Pressure and the volume per atom of YCd4SbO4 (P4/mmm)

Target: a volume per atom of 17.01 Å³ (within 0.06 Å³) for YCd4SbO4 (P4/mmm). The pressure is varied and each setting is calculated with PBEsol in SIESTA. Calculations are available only at 0, 2.5, 5 and 7.5 GPa.

Starting at 0 GPa, the run gives 17.44 Å³. So far the value is too high. It is known that pressure lowers the volume per atom. Accordingly 2.5 GPa is tried next and yields 17.00 Å³. With this run the target of 17.01 Å³ is reached within the tolerance, after two runs in all.